At which thickness of a film with (100) faces does the mean nearest-neighbour distance of Ti4MoN5 (C2/m) come to 2.03 Å, within 0.01 Å? This was determined from PBEsol calculations in the unnamed code. The available settings are limited to 4.3, 8.6, 12.9 and 17.2 Å.

A first calculation was made at 8.6 Å, giving 1.98 Å.

The value is below the target. Since a single run does not show which way to go, a second one was made at 17.2 Å, giving 2.03 Å.

The result is close enough to the target of 2.03 Å, and two runs were needed in total.